Search among films with (11-20) faces for a target electron affinity

Which of 15 films with (11-20) faces has an electron affinity of 4.694 eV, within 0.060 eV? Candidates are calculated one at a time with optB88-vdW in CP2K. Before these calculations, the structures were relaxed with PBE.

The band gap of each candidate is known from earlier calculations. The values are listed below.

| candidate | crystal structure | film | band gap (eV) |
|---|---|---|---|
| B2PN(11-20) | P3m1 | 7.2 Å | 1.17 |
| Ge4SnC(11-20) | P3m1 | 3.9 Å | 0.29 |
| Cd2TeSe(11-20) | P3m1 | 9.1 Å | 1.44 |
| AlGa4As5(11-20) | R3m | 6.1 Å | 0.40 |
| HfAlN2F(11-20) | P-6m2 | 10.0 Å | 0.44 |
| Ge2SnTeSe2(11-20) | P3m1 | 8.3 Å | 0.85 |
| TiSiC2(11-20) | P6_3mc | 6.4 Å | 0.71 |
| Al3As2P(11-20) | P3m1 | 4.0 Å | 2.17 |
| Al3Ga2SbAs4(11-20) | R3m | 6.2 Å | 0.31 |
| Cu3AuSO(11-20) | R3m | 9.8 Å | 0.80 |
| AlGaIn2N4(11-20) | P3m1 | 8.4 Å | 0.73 |
| Sc3InN4(11-20) | R-3m | 6.5 Å | 1.01 |
| AlGaB2N4(11-20) | P3m1 | 5.8 Å | 2.01 |
| Pb2SeS(11-20) | R-3m | 4.3 Å | 1.66 |
| SiGe3(11-20) | P3m1 | 4.0 Å, H-capped | 2.64 |

Among films with (11-20) faces, a larger band gap mostly goes with a smaller electron affinity. This is known from earlier results. We use it to choose the next candidate.

The first calculation, for AlGaIn2N4(11-20), gives 4.861 eV. This result is too high, so the next candidate should have a larger band gap. It is Ge2SnTeSe2(11-20), with a band gap of 0.85 eV, and gives 4.254 eV. Since the value is too low, Cu3AuSO(11-20) is taken next for its smaller band gap of 0.80 eV. The result is 4.672 eV. This crystal meets the target within the tolerance. The search is complete.